The aim is to find, among 15 crystals that contain nitrogen, a crystal whose density is 3.12 g/cm³ to within 0.30 g/cm³. Candidates are calculated one after another using PW91 in SIESTA.

For all candidates, the mean atomic mass is available in advance, as follows.

| candidate | structure | mean atomic mass (u) |
|---|---|---|
| MgHf2IN3 | P4/mmm | 78.6 |
| KYCdN2 | P-4m2 | 53.7 |
| AlN | wurtzite | 20.5 |
| Y2AlInN4 | P3m1 | 47.0 |
| Au4NF | P-43m | 136.8 |
| Al3As2N | I-4m2 | 40.8 |
| AlGaPN | P3m1 | 35.4 |
| TiTa2NbN4 | P2/m | 69.8 |
| ZnGeN2 | R3m | 41.5 |
| ZrHfMo4N6 | C2/m | 61.5 |
| Sr2ZnN2 | I4/mmm | 53.7 |
| Zr2TiN3 | I4/mmm | 45.4 |
| In7As2P3N2 | Imm2 | 76.8 |
| Li2HfN2 | P-3m1 | 44.1 |
| GaN | wurtzite | 41.9 |

Earlier results for crystals that contain nitrogen show that those with a higher mean atomic mass mostly also have a higher density. This relation guides the choice of the next candidate.

The search starts with ZnGeN2, and the result is 5.70 g/cm³. The result is too high, so a crystal with a lower mean atomic mass is taken next: AlN, with a mean atomic mass of 20.5 u. It gives 3.18 g/cm³. This crystal therefore meets the requirement, and the search concludes after two runs.